## The ionisation energy of films that contain indium: looking for a match

Which of 10 films that contain indium has an ionisation energy of 5.621 eV, within 0.030 eV? We calculate the ionisation energy with HSE06 in VASP 6.6.1, one candidate at a time. The structures used here come from an earlier relaxation with LDA. From earlier calculations, we already know the band gap of each candidate. The table below lists these values.

| candidate | crystal structure | film | band gap (eV) |
|---|---|---|---|
| In3As2P(010) | Imm2 | 6.3 Å | 1.1 |
| ScIn3Te2Se2(100) | – | 8 Å, Se at the surface | 1.2 |
| InTlSe2(101) | I4/mcm | 5.1 Å | 2.4 |
| In3AsP2(11-20) | P3m1 | 4.2 Å | 2.3 |
| InN(10-10) | wurtzite | 6.1 Å | 1.4 |
| GaInSb2(100) | Pmn2_1 | 6.6 Å | 1.1 |
| InAgAsI(11-20) | R3m | 8.6 Å | 2.1 |
| ScInN2(110) | P4/mmm | 4.5 Å | 0.8 |
| In3Sb2As(110) | – | 14 Å, As at the surface | 1.1 |
| ScInCu2O4(010) | C2/m | 6.4 Å | 2.1 |

For films that contain indium, earlier results point to a simple trend: the band gap and the ionisation energy tend to rise together, so a larger band gap mostly means a higher ionisation energy. That trend guides our choice.

The search opens with GaInSb2(100), whose calculated ionisation energy is 5.271 eV. That is too low, so next we take a crystal with a larger band gap: InN(10-10), whose band gap is 1.4 eV. It gives 5.607 eV. This is the crystal that meets the target, found after two runs.